## Crystals that contain tin: a search on minimum direct gap

There are 15 crystals that contain tin to choose from. We want one whose minimum direct gap is 1.84 eV, to within 0.09 eV. The minimum direct gap is calculated for each candidate in turn, with the unnamed code at the PBEsol level.

Earlier calculations cover the volume per atom of each candidate. The values are collected in this table.

| candidate | volume per atom (Å³) |
|---|---|
| Al4SnO8 (C2/m) | 10.62 |
| HfTiSiSnO8 (I-4m2) | 11.33 |
| Sn2As2O7 (Fd-3m) | 12.16 |
| Si4Sn (C2) | 22.46 |
| Sn2Bi2O7 (Fd-3m) | 13.62 |
| ZrSn2Pb3O9 (Cm) | 14.03 |
| ZnBeGeSnP4 (I-4) | 19.59 |
| Li4Cd2GeSnS8 (Pm) | 21.62 |
| SnC2O6 (C2) | 9.85 |
| SnSiO4 (P-3m1) | 21.92 |
| SrSnO3 (I4/mcm) | 13.21 |
| Zr3SnPb2O9 (P-3m1) | 14.28 |
| Si2SnCO8 (P3m1) | 17.48 |
| Sr2SnO4 (Cmce) | 14.76 |
| CaCu2SnSe3S (Cm) | 24.21 |

Earlier results for crystals that contain tin show a trend. Those with a larger volume per atom mostly have a smaller minimum direct gap. We use this to guide the choice.

Candidate 1 is HfTiSiSnO8. It gives 2.84 eV. Too high. We move to a larger volume per atom and try Si2SnCO8 (17.48 Å³). The result is 2.67 eV. Since the value is too high, we look for a larger volume per atom. SnSiO4 has 21.92 Å³. It gives 1.86 eV. The result is close enough to the target. So this crystal is the one we wanted.